# Search over biaxial strain in the (100) plane for a specified maximum zone-centre phonon frequency without LO shift of MgZnCl4 (C2/m)

At what biaxial strain in the (100) plane does MgZnCl4 (C2/m) have a maximum zone-centre phonon frequency without LO shift of 300.41 cm⁻¹, within 1.00 cm⁻¹? This is determined by calculation, using MACE-MPA-0+D3(BJ) in MACE 0.3.16. Only the settings -1.6, -0.8, 0, +0.8 and +1.6 % are available for calculation.

The initial run was made at +1.6 % and gave 294.11 cm⁻¹. The first result, taken at the end of the range, falls short of the target. That leaves settings on one side only, and 0 % is tried next, giving 307.39 cm⁻¹. A straight line through the last two runs reaches the target at about +0.84 %. The nearest available setting is +0.8 %, which gives 300.65 cm⁻¹. The result is within tolerance of the target of 300.41 cm⁻¹, and the search closes here.

The runs described above are listed below in the order in which they were carried out.

```
strain (%)  max. phonon at Γ, no LO shift (cm⁻¹)
1.6                                       294.11
0                                         307.39
0.8                                       300.65
```